Target: a maximum zone-centre phonon frequency without LO shift of 777.68 cm⁻¹, within 30.00 cm⁻¹, among 15 crystals that contain tin. Each candidate is calculated separately with MACE-MPA-0 in MACE 0.3.16.

The mean atomic mass of each candidate is already known:

| candidate | structure | mean atomic mass (u) |
|---|---|---|
| TiMo2SnS8 | C2/m | 51.25 |
| NbSiSnC | P3m1 | 62.93 |
| Sn2Pb3Se4S | Cm | 120.70 |
| Fe3GeSn | R3m | 71.78 |
| Ba3Ti2SnO9 | Amm2 | 51.36 |
| BaZr2SnO6 | P4/mmm | 53.45 |
| ZrHfSn2O6 | Fm-3m | 60.31 |
| BaMgSn2O6 | P4/mmm | 49.50 |
| TiSnO3 | I4/m | 42.91 |
| ZnSn4Te5 | I4/mmm | 117.82 |
| SnS | Pnma | 75.38 |
| Sr2HfSnO6 | I4/m | 56.84 |
| Ge7Sn2C3 | P3m1 | 65.16 |
| ZrHf2Sn3N8 | P1 | 65.46 |
| Cd7Sn | P4/mmm | 113.20 |

Among crystals that contain tin, a higher mean atomic mass mostly goes with a lower maximum zone-centre phonon frequency without LO shift, according to earlier results. The choice of the next candidate follows this trend.

The first candidate is Ba3Ti2SnO9. Its maximum zone-centre phonon frequency without LO shift comes out as 706.73 cm⁻¹. Below target, so the next choice is TiSnO3, with a lower mean atomic mass of 42.91 u. It yields 762.43 cm⁻¹. This crystal satisfies the tolerance for the target value 777.68 cm⁻¹, which ends the search after two runs.